The aim is an electron affinity of 4.272 eV for ZnO (zinc blende), within 0.030 eV, and the thickness of a film with (110) faces needed for it is determined by calculation (PBEsol, SIESTA). The runs are limited to 4.8, 6.5, 8.1 and 9.7 Å, and no other settings can be calculated.

A first run was made at 9.7 Å, giving 4.520 eV. The first run used an extreme setting and gave too high a value. The search can therefore proceed in one direction only, and 8.1 Å is selected next. The result is 4.357 eV.

The next run was made further along, at 4.8 Å, because the last step had not gone far enough. It gave 3.875 eV. Since the target falls between the values at 4.8 Å and 8.1 Å, a run at 6.5 Å, between the two, was made and gave 4.285 eV. The tolerance is met, so the search is ended here.